Calculations with MACE-MPA-0, performed in MACE, are used to locate the pressure at which TaP (NiAs type) has a lattice parameter c of 6.603 Å, within 0.002 Å. Within this study, a crystal can be computed at 0, 2.5, 5 and 7.5 GPa only.

An initial run is made at 0 GPa, and it gives 6.617 Å. It is well established that pressure usually shortens the lattice parameters. As the current result was too high, the setting 5 GPa was the sensible next choice, and it returned 6.591 Å. A straight line through the previous two results meets the target at approximately 2.7 GPa. Running at the nearest available setting, 2.5 GPa, gives 6.603 Å. This meets the target within the tolerance, and three runs were needed in all.